### A crystal with a chosen transverse speed of sound among crystals of space group Cmm2

To identify which of 8 crystals of space group Cmm2 has a transverse speed of sound of 4.337 km/s within 0.070 km/s, we calculate the candidates one at a time with MACE-MPA-0 in MACE 0.3.16. For every candidate, the mean atomic mass is already known and appears in the following table.

```
candidate  mean atomic mass (u)
TiSiSn2O8                 36.78
TiTaMo2                  105.18
MnFe4Co3                  56.89
Ni3Pt5                   143.93
Hf2SiGeO8                 48.81
HfGeSn2O8                 51.38
MnCoF4                    31.64
Zr2HfSiO8                 43.08
```

Among crystals of space group Cmm2, a higher mean atomic mass mostly goes with a lower transverse speed of sound in earlier results. We use this trend to choose the next candidate.

A first calculation for MnFe4Co3 gives 3.079 km/s.

Being below the target, this points to a crystal with a lower mean atomic mass, and TiSiSn2O8, at 36.78 u, yields 4.448 km/s.

The last two results place the target at a mean atomic mass of about 38.41 u on a straight line. Nearest among the remaining crystals is Zr2HfSiO8 (43.08 u), which gave 4.097 km/s.

Search terminated without result. From the results so far and the search rule, the sought crystal should have a mean atomic mass between 36.78 u and 43.08 u. None of the untried candidates falls in this interval. Closest value obtained: 4.448 km/s, for TiSiSn2O8.